**Search for a specified Debye temperature among crystals that contain aluminium**

The objective is to find, among 12 crystals that contain aluminium, a crystal whose Debye temperature is 449.3 K within 10.0 K. Each candidate is calculated separately with SevenNet-l3i5 in SevenNet 0.13.0.

The following table summarises the volume per atom of the candidates, taken from earlier calculations.

| candidate | volume per atom (Å³) |
|---|---|
| LuAlIn2O6 (R3) | 12.021 |
| YAlSi2O7 (C2) | 11.264 |
| TiAlN2 (P-4m2) | 11.509 |
| AlCo6Mo (P-6m2) | 11.447 |
| TiTaAl5Co (P4/mmm) | 15.200 |
| YSc2AlN4 (P2/m) | 11.827 |
| AlNi7 (I4/mmm) | 10.985 |
| Y2V2AlSb (Amm2) | 22.018 |
| Al7Co4NiPt2 (Pm) | 12.576 |
| Al5CuPt (Cm) | 15.286 |
| Al3Ga2In2P7 (I-4m2) | 22.371 |
| TiNbAl4 (Amm2) | 16.123 |

Earlier results for crystals that contain aluminium show that those with a larger volume per atom mostly have a lower Debye temperature. This guides the choice of the next candidate.

The initial candidate is Y2V2AlSb, which gives 324.5 K.

With the result too low, a candidate with a smaller volume per atom is selected, namely TiNbAl4 at 16.123 Å³. It yields 414.2 K.

Using a linear estimate from the last two results, the target corresponds to a volume per atom of about 13.816 Å³. Al7Co4NiPt2 is closest with 12.576 Å³, and its calculation yields 347.6 K.

The result for Al7Co4NiPt2 moved away from the target, contrary to the rule of thumb. This indicates that the volume per atom is not the sole factor. The search continues. Since the result falls short of the target, the next candidate should have a smaller volume per atom. This is YAlSi2O7 (11.264 Å³), which gives 634.2 K.

Drawing a straight line through the two most recent results gives a volume per atom of roughly 12.110 Å³. Among those left, LuAlIn2O6 (12.021 Å³) is nearest and yields 451.5 K.

This crystal meets the target of 449.3 K within the tolerance and is the one sought.